We look for the thickness of a film with (11-20) faces that gives V2Ru3Ge2 (R3m) a density of states near the Fermi level of 0.74 states/eV per atom, to within 0.01 states/eV per atom, using r2SCAN in the unnamed code. The only settings we can calculate are 4.1, 6.2, 8.3 and 10.4 Å.

At 6.2 Å the calculation returns 0.69 states/eV per atom.

That is too low, and one run does not show which way to go. A second run at 4.1 Å gives 0.74 states/eV per atom. The value is close enough to 0.74 states/eV per atom, so the search closes after two runs.